For AlIr (CsCl type), which pressure gives a Fermi velocity of 4.7 ×10⁵ m/s, within 0.1 ×10⁵ m/s? I find out by running revTPSS calculations in VASP 6.6.1. For this exercise, runs are possible at 0, 4, 8, 12 and 16 GPa only.

I begin with 16 GPa, which yields 5.0 ×10⁵ m/s.

Too high on the first run, at a setting that cannot be pushed further: so the remaining candidates all lie on one side. The next run uses 8 GPa and gives 4.7 ×10⁵ m/s.

This is within the tolerance of the target, so I stop here after two runs.